# Cd (hcp): setting the c-axis Drude plasma energy by changing the strain along [0001] under uniaxial stress

This search looks for the strain along [0001] under uniaxial stress at which the c-axis Drude plasma energy of Cd (hcp) comes to 8.248 eV, within 0.010 eV. Each run uses PBEsol in Quantum ESPRESSO 7.5. Only the values -0.8, 0, +0.8 and +1.6 % can be sampled in the calculations.

The first run, at 0 %, gives 8.412 eV.

This is too high. One run does not show which way to go, so a second run is made at +0.8 %. It gives 8.322 eV.

The last two runs, joined by a straight line, point to about +1.46 %. At +1.6 %, the nearest available setting, the result is 8.242 eV.

This meets the target of 8.248 eV within the tolerance. The search ends.